# Which volume per atom gives MoSb (rock salt) the right pressure

We want to find the volume per atom at which MoSb (rock salt) has a pressure of -10.1 GPa, give or take 0.9 GPa. To get there, we run PBE in the unnamed plane-wave code. We can only run it at 19.871, 20.186, 20.607, 21.448, 21.869, 22.499 and 23.13 Å³, so those are the settings to pick from.

We start at 20.186 Å³ and get 5.6 GPa. The value so far is too high, and we know that a smaller volume means a higher pressure. That points us to 21.869 Å³, which gives -4.5 GPa. From a straight line through the last two runs, the target should be around 22.80 Å³. We run at 22.499 Å³, the nearest available setting, and get -7.2 GPa. A straight line through the last two runs hits the target at about 23.18 Å³. The nearest setting we can use is 23.13 Å³, which gives -9.5 GPa. So we're within the tolerance, and that ends the search.